### Adjusting the biaxial strain in the (100) plane to obtain the required band gap in Ge2TeS (Cm)

The question addressed here is which biaxial strain in the (100) plane gives Ge2TeS (Cm) a band gap of 0.21 eV, to within 0.03 eV. Runs are carried out with HSE06@PBE in GPAW 26.7.0. The crystal structures were relaxed beforehand with PBEsol, a different method from the one used for the values here. It should be borne in mind that the workflow permits runs at -3, -2, -1 and 0 % alone.

The search begins at 0 %, where the value is 0.80 eV. Next is -1 %, which gives 0.79 eV. It was chosen because the first run, at an extreme of the range, gave a value above the target, so only one side of the range was left to search.

Still short of the target, though heading the right way, so the next run goes on to -3 %. The result is 0.21 eV. With this the target of 0.21 eV is met to within tolerance, and no further runs are needed.